Sought is the strain along [001] under uniaxial stress that brings the minimum direct gap of BaLiGaP2 (I-4m2) to 1.81 eV, to within 0.03 eV, as calculated with GLLB-SC in GPAW 26.7.0. The crystal structures were relaxed beforehand with another method, PBEsol. At settings other than -2, -1, 0, +1 and +2 %, no runs are possible.

A first calculation at 0 % yields 1.52 eV. The result lies below the target. To find the direction, a second run is made at -2 %: 1.23 eV. Next comes +2 %, the available setting nearest to +2.0 %, where a straight line through the last two runs reaches the target. It gives 1.81 eV. Since this lies within the tolerance of the target value, no further runs are needed.